The question here is at which pressure the lattice parameter c of Co2Ge (P6_3/mmc) reaches 4.938 Å, within 0.008 Å. We answer it with rev-vdW-DF2 calculations in CP2K 2026.2. Runs can only be done at the following settings: 0, 5, 10 and 20 GPa.

We start at 5 GPa and get 4.960 Å. So far the result is too high. The physics helps here: pressure usually shortens the lattice parameters. Following that, we go to 20 GPa, which gives 4.850 Å.

The last two runs, joined by a straight line, point to about 8.0 GPa. So we take 10 GPa, the closest available setting, which gives 4.920 Å. Between the neighbouring settings 5 GPa and 10 GPa, the result passes 4.938 Å, but neither run is close enough to count. The best we have is 10 GPa, with 4.920 Å. If the result changed linearly between the two, the target would be reached at about 7.8 GPa.